**Picking one of the crystals that contain indium by its effective electron mass**

Our question: which of 9 crystals that contain indium has an effective electron mass of 0.309 mₑ, within 0.010 mₑ? We calculate the effective electron mass for one candidate at a time, with SCAN in VASP 6.6.1. Keep in mind where the structures come from. They were relaxed earlier with PBEsol.

Earlier calculations give the minimum direct gap of each candidate. They are listed below.

```
candidate   structure  minimum direct gap (eV)
ScAlGaInO6         R3                    3.700
ScInN2           R-3m                    1.938
ScGa2In3N6         Cm                    1.119
GaIn2BN4         P3m1                    0.661
InCuSn2P4         I-4                    0.473
Al2Ga3InN6       P3m1                    1.178
Al2In4SbP5         Pm                    0.600
GaInSeS        Pmn2_1                    1.700
ScInN2           Pmm2                    1.844
```

We can use a trend seen in crystals that contain indium. Those with a larger minimum direct gap mostly have a larger effective electron mass.

First up: ScGa2In3N6. We get an effective electron mass of 0.143 mₑ. To bring the value up, the next candidate has a larger minimum direct gap: ScInN2 (Pmm2) (1.844 eV). The result is 0.288 mₑ. A linear estimate from the last two results points to a minimum direct gap near 1.949 eV. The closest remaining candidate is ScInN2 (R-3m), with 1.938 eV. Its result is 0.456 mₑ. After three runs, the search stops here. The results so far and the search rule point to a minimum direct gap between 1.844 eV and 1.938 eV. None of the untried candidates has a value in that range. The closest result was that of ScInN2 (Pmm2), at 0.288 mₑ.